### Searching films that contain aluminium for a given work function

Which of 11 films that contain aluminium has a work function of 4.243 eV, within 0.030 eV? Candidates are calculated one at a time, using PBE in GPAW. Earlier calculations supply the mean nearest-neighbour distance for each candidate. The table below gives them.

```
candidate,crystal structure,film,mean nearest-neighbour distance (Å)
MnAlNiPd(110),P4mm,8.3 Å,2.4903
AlCo(110),CsCl type,8.1 Å,2.4426
Al2CoNi(110),P4/mmm,8.2 Å,2.4434
AlCu(11-20),WC type,7.0 Å,2.5085
AlCu2Mo(110),P4/mmm,5.9 Å,2.5064
AlGa(100),Aem2,13.7 Å,2.5739
TiAl4(100),C2/m,3.6 Å,2.7828
Al4CuIr(100),I422,9.1 Å,2.4914
AlCuPt(010),Ima2,6.5 Å,2.4189
VAl3(100),I4/mmm,3.8 Å,2.6589
Al2Ru(100),I4/mmm,6.3 Å,2.5510
```

The choice is guided by earlier results for films that contain aluminium. There, a larger mean nearest-neighbour distance usually means a smaller work function.

1. Candidate one is AlCu2Mo(110). Result: 4.479 eV.
2. Too high. AlGa(100), with a larger mean nearest-neighbour distance of 2.5739 Å, comes next. It yields 4.144 eV.
3. Fitting a straight line to the last two points gives a mean nearest-neighbour distance of about 2.5540 Å. Al2Ru(100), at 2.5510 Å, is the nearest match left. It yields 4.273 eV.

This is the crystal that was looked for. The search took three runs.